Which of the crystals that contain titanium has the wanted mean nearest-neighbour distance

Among 11 crystals that contain titanium, we look for a mean nearest-neighbour distance of 2.40 Å, within 0.02 Å. Calculations with PBE in VASP 6.6.1 handle one candidate at a time. Before any calculation, the mean atomic mass of every candidate is at hand:

```
candidate          mean atomic mass (u)
ZrTi2RuO8 (Immm)                  34.67
Ca2TiSnO6 (R3m)                   34.27
TiMoSi4 (F222)                    42.69
ZrTiGe2O6 (R3m)                   38.03
Zr2TiNbSi4 (Pm)                   54.45
BaTiAl2O6 (R-3)                   33.52
SrTi2PbO6 (I4mm)                  48.65
BaSrTiRuO6 (P4mm)                 46.99
Zr3Ti3MoN7 (Cm)                   43.66
TiMo7 (Im-3m)                     89.94
CaTi2PbO6 (I4mm)                  43.90
```

Among crystals that contain titanium, a higher mean atomic mass usually goes with a larger mean nearest-neighbour distance. The search uses this as a guide.

The search opens with CaTi2PbO6. Its mean nearest-neighbour distance is 1.98 Å.

The result falls short. We turn to a crystal with a higher mean atomic mass: Zr2TiNbSi4, at 54.45 u. Its result is 2.55 Å.

Drawing a straight line through the last two results suggests a mean atomic mass of about 51.67 u. Next is SrTi2PbO6, which comes nearest with 48.65 u. It returns 2.03 Å.

Here the search comes to an end. The results and the guiding rule suggest that the mean atomic mass of the wanted crystal lies between 48.65 u and 54.45 u. Every untried candidate lies outside that range. The best result, 2.55 Å, belonged to Zr2TiNbSi4. That closes the search after three runs.